The aim here is to find the pressure at which BaSn2PbO6 (P4/mmm) has a minimum direct gap of 2.59 eV, give or take 0.05 eV, using calculations with PBEsol in Quantum ESPRESSO. Only certain settings are open to the calculations here, namely 0, 5, 10 and 15 GPa.

The first run, at 0 GPa, gives 1.84 eV. The search began at an extreme setting, and the result came out too low. That leaves settings on one side only. Trying 5 GPa next gives 2.22 eV. Drawing a straight line through the two most recent results puts the target near 9.9 GPa. We run at 10 GPa, the closest setting on offer, and get 2.57 eV. That is within the tolerance, so the search stops here.